Among 16 crystals that contain hafnium, we look for one with a density of 12.176 g/cm³, to within 0.300 g/cm³. Candidates are calculated one after another with PBEsol in the unnamed code. Each candidate comes with its mean atomic mass, which is already known:

| candidate | mean atomic mass (u) |
|---|---|
| Mg2ZrHfO6 (P4/mmm) | 41.43 |
| HfNb3CN3 (Pm-3m) | 63.91 |
| HfSnS4 (Cm) | 70.91 |
| HfCo4Ge6 (I-42m) | 77.27 |
| HfP (P6_3/mmc) | 104.73 |
| HfMn6Sn6 (P6/mmm) | 93.88 |
| ZrHfN2 (R3m) | 74.43 |
| ZrHf2MoPb2 (Immm) | 159.76 |
| HfAlWC (R3m) | 100.33 |
| Hf2TiNbC4 (C2/m) | 68.22 |
| Zr4Hf4C3N5 (Cm) | 74.06 |
| HfTi2MoSi4 (Pm) | 60.31 |
| HfS2 (Fd-3m) | 80.87 |
| HfTi2Te3 (P-62c) | 109.50 |
| HfFe2 (cubic Laves) | 96.73 |
| Ca3ZrHf2N6 (C2/m) | 54.37 |

The choice of candidate rests on a trend from earlier results for crystals that contain hafnium. Those with a higher mean atomic mass mostly show a higher density.

Starting with HfCo4Ge6, the density comes out as 8.878 g/cm³. This is too low, so the next candidate has a higher mean atomic mass: HfTi2Te3, at 109.50 u. It gives 8.536 g/cm³. The rule of thumb fails for HfTi2Te3, whose result moved away from the target. The mean atomic mass is therefore not the only thing that counts. With the value too low, a candidate with a higher mean atomic mass follows. ZrHf2MoPb2, whose mean atomic mass is 159.76 u, gives 12.233 g/cm³. This crystal is the one sought, and the search ends.